Which of 16 crystals that contain tellurium has a density of 2.6 g/cm³, within 0.2 g/cm³? The candidates were calculated one at a time with PBE in VASP to answer this.

Known values of the mean atomic mass for all candidates are collected in the following table.

```
candidate           mean atomic mass (u)
Zn4Te2SeS (R3m)                     78.5
MgCdHg2Te3S (Pmm2)                 119.1
AuBiTeSe (R3m)                     153.1
Be4CdTeS4 (R3m)                     40.4
ZnHgTeSe (P3m1)                    118.1
RbKPd3Te4 (Fdd2)                   106.0
AgTe3 (Im-3m)                      122.7
La4P2Te3 (P-6m2)                   111.2
InAuTeS (R3m)                      117.9
K5NaTe3 (P-62m)                     66.8
NbSbTe8 (P422)                     123.5
CdHgTeS (Pmm2)                     118.2
CuHgTeS (R3m)                      105.9
Mg5TeS4 (I-4m2)                     37.7
SrPbTe2 (R-3m)                     137.5
Fe8Te6SeS (Amm2)                    82.7
```

The choice of candidates was guided by a trend seen earlier for crystals that contain tellurium: where the mean atomic mass is higher, the density is mostly higher as well. Starting with Zn4Te2SeS, the calculation yields 5.1 g/cm³. Since the result lies above the target, the next candidate has a lower mean atomic mass. It is Mg5TeS4, at 37.7 u, and it gives 2.5 g/cm³. This crystal meets the target within the tolerance and ends the search.